## Search over biaxial strain in the (001) plane for a target volume per atom of Si3Ge4Sn2C (Imm2)

At which biaxial strain in the (001) plane does the volume per atom of Si3Ge4Sn2C (Imm2) come to 21.16 Å³, within 0.03 Å³? Runs with PET-OMAD-S in UPET 0.3.1 were made to find out. No runs were possible between or beyond the listed settings, which were -1, 0, +1 and +2 %.

The first run, at +1 %, gave 21.36 Å³. Because stretching a crystal usually gives it more volume and the value so far was too high, the setting -1 % was tried next. It gave 20.95 Å³. The last two runs, joined by a straight line, met the target near 0.0 %. The next run used 0 %, as near as was available, and gave 21.16 Å³. That met the target of 21.16 Å³ within the tolerance, so the search stopped.

The table below records every run in the order in which it was carried out.

```
strain (%)  volume per atom (Å³)
1                          21.36
-1                         20.95
0                          21.16
```